Here the target is an ionisation energy of 4.85 eV, within 0.04 eV. There are 9 single layers to choose from. We work through them one at a time with vdW-DF2 in SIESTA. The structures were relaxed beforehand with PBE+D3(BJ).

The table shows the band gap for every candidate, taken from earlier calculations.

```
candidate  band gap (eV)
HfS3               1.178
SiP2               1.536
P                  0.879
ZrGeTe4            0.695
MoSeS              1.588
InSe               1.641
W4MoS10            1.879
BiSbTe3            1.003
GaTe               1.558
```

For single layers, earlier results link band gap and ionisation energy. Where the band gap is larger, the ionisation energy is mostly higher too. That steers the search.

W4MoS10 comes first. Its ionisation energy is 6.12 eV. A smaller band gap should bring the value down. So we try P, at 0.879 eV. The result is 5.05 eV. The result is above the target. We move to ZrGeTe4, with a smaller band gap of 0.695 eV. Its result is 4.85 eV. That matches 4.85 eV. The search ends after three runs.